# Matching a target elastic constant C33 within crystals that contain bismuth

I look for an elastic constant C33 of 65.4 GPa, within 5.0 GPa, among 11 crystals that contain bismuth. Each candidate is calculated separately with PET-OMat-S in UPET. Earlier calculations give the volume per atom of each candidate:

```
candidate	structure	volume per atom (Å³)
Bi2SbCl	R-3m	29.51
YCd4BiO4	P4/mmm	19.14
Ba2VBiO6	I4/m	15.23
CuBiSe2	R3m	27.52
Mg2Bi	P6/mmm	26.28
GaFe3Bi	R-3m	15.58
LaFeBi2O6	R3	15.38
CuAuSnBi	P3m1	22.93
LaPb2BiO6	R-3	17.18
Sr3BiP	P-6m2	43.38
GaInBi2	P3m1	37.17
```

Previous results for crystals that contain bismuth link volume per atom and elastic constant C33. Those with a larger volume per atom mostly have a lower elastic constant C33, and I choose on that basis.

Starting with LaFeBi2O6: 100.3 GPa. The result is above the target, so the next pick has a larger volume per atom. That is YCd4BiO4, with 19.14 Å³, and it gives 77.1 GPa. A linear estimate gives a volume per atom of about 21.04 Å³. Among the remaining candidates, CuAuSnBi is closest with 22.93 Å³. It gives 108.4 GPa. The rule of thumb fails for CuAuSnBi: its result moved away from the target. The volume per atom alone is not enough. I continue. With the value too high, Bi2SbCl follows, having a larger volume per atom of 29.51 Å³. It gives 52.9 GPa. The last two results, joined by a straight line, point to a volume per atom of about 28.03 Å³. I pick CuBiSe2, at 27.52 Å³, and get 66.2 GPa. This crystal meets the target. Done after five runs.